## Finding the strain along [001] under uniaxial stress at which BaO2 (I4/mmm) attains a chosen mean nearest-neighbour distance

Using r2SCAN+D3(BJ)-ATM in the unnamed code, I searched for the strain along [001] under uniaxial stress at which the calculated mean nearest-neighbour distance of BaO2 (I4/mmm) equals 1.871 Å to within 0.001 Å. Calculations can be carried out only at the following settings: -0.75, 0, +0.75 and +1.5 %.

The first run, at 0 %, gave 1.880 Å.

It is known that stretching a crystal usually moves its atoms apart. As my value so far was too high, I moved to −0.75 %, where the calculation gave 1.871 Å.

This meets the target: at −0.75 % the value is 1.871 Å, reached after two runs.